Maximum atomic spin moment of FeCuTeSe (Pmm2) as a function of biaxial strain in the (001) plane

Target: a maximum atomic spin moment of 2.83 μB for FeCuTeSe (Pmm2), within 0.01 μB. Setting varied: biaxial strain in the (001) plane. Method: rev-vdW-DF2 in VASP 6.6.1. Values are available at -1.6, -0.8, 0, +0.8 and +1.6 %. Other settings have no entries.

We start at +0.8 %. This gives 2.86 μB. This is above the target, and the direction is not yet known. The next run is at -0.8 % and gives 2.81 μB.

A straight line through the last two runs reaches the target at about -0.16 %. The nearest available setting is 0 %. It gives 2.83 μB. The result is within the tolerance, so no further run is needed.

The table below lists all runs described above, in the order they were made.

\begin{tabular}{lr}
\hline
strain (\%) & max. spin moment of an atom (μB) \\
\hline
0.8 & 2.86 \\
-0.8 & 2.81 \\
0 & 2.83 \\
\hline
\end{tabular}